We ask what strain along [100] under uniaxial stress brings the maximum zone-centre phonon frequency without LO shift of HfTiSi2S8 (I-4m2) to 606 cm⁻¹, allowing a deviation of 1 cm⁻¹. The answer is sought through calculations with PBEsol in the unnamed code. Runs are possible at no settings other than -2.25, -1.5, -0.75 and 0 %, so the question can be answered only to within the spacing of this set.

At -1.5 %, the starting point, the result is 603 cm⁻¹. The result falls short of the target. With only one run it is not yet known which way the setting should change, so a second run follows at -2.25 %, and it yields 606 cm⁻¹. The result falls within the tolerance of the target, and the search is complete after two runs.